# The formation energy of crystals that contain aluminium: looking for a target value

Out of 12 crystals that contain aluminium, I looked for one with a formation energy of −0.7979 eV/atom, within 0.1000 eV/atom. Each candidate was calculated in turn using r2SCAN in VASP 6.6.1.

The following table shows the mean nearest-neighbour distance of each candidate, which was obtained in earlier calculations.

```
candidate                  mean nearest-neighbour distance (Å)
LaAlO3 (cubic perovskite)                                2.048
LaAlPbO4 (I4mm)                                          2.101
NaAl2Ag3B2S8 (C2)                                        2.141
NbAl3C4 (Cmmm)                                           2.145
Zr3Hf3AlGe (R-3)                                         2.801
Al7Cu2Ru5 (P4/mmm)                                       2.556
AlTlPN (Pmc2_1)                                          2.117
Al7Sb2As5 (R3m)                                          2.492
TiTaAl3Co3 (R-3m)                                        2.634
LaSc2AlO6 (Pmn2_1)                                       1.951
ScAlIn2N4 (I-4m2)                                        2.145
Al6Cu5Ir (Pmmm)                                          2.553
```

Among crystals that contain aluminium, previous results show that the formation energy is mostly higher where the mean nearest-neighbour distance is larger, so the choice was guided by the mean nearest-neighbour distance.

1. I began with NbAl3C4, which gives 0.1171 eV/atom.
2. Since the result is too high, I moved to LaSc2AlO6, whose mean nearest-neighbour distance is smaller at 1.951 Å, and this gives −3.5305 eV/atom.
3. A linear estimate based on the last two results suggests a mean nearest-neighbour distance of about 2.096 Å. Of the remaining crystals, LaAlPbO4 (2.101 Å) lies nearest to this, and its result is −2.8660 eV/atom.
4. The result falls short of the target, so NaAl2Ag3B2S8 was chosen for its larger mean nearest-neighbour distance (2.141 Å). It gives −0.7341 eV/atom.

This is close enough to −0.7979 eV/atom to meet the tolerance, so this crystal is the one that was wanted.